Calculations with optB88-vdW in CP2K, made for one candidate at a time, are to find which of 8 sheets that contain selenium has an electron affinity of 5.14 eV, within 0.05 eV. The crystal structures had been relaxed beforehand with PBE+D3(BJ). For each candidate the band gap is already known from earlier work of this kind and appears in the table that follows.

```
candidate	form	band gap (eV)
PtSn2Se2S4	2 layers	0.97
HfSn2Se6	2 layers	0.30
GaInTeSe	2 layers	0.82
MoTeSe	single layer	1.34
Re3Se4Cl	2 layers	1.16
Hf3SeS5	single layer	1.07
WMo2Se4S2	single layer	1.63
ZrSe3	single layer	0.32
```

Since earlier results for sheets that contain selenium mostly pair a larger band gap with a smaller electron affinity, the candidates are chosen accordingly. First, GaInTeSe is calculated. Its electron affinity comes out as 4.52 eV. The result is too low. The next candidate therefore has a smaller band gap: ZrSe3, at 0.32 eV, which gives 5.11 eV. This crystal is therefore the one sought, and the search ends.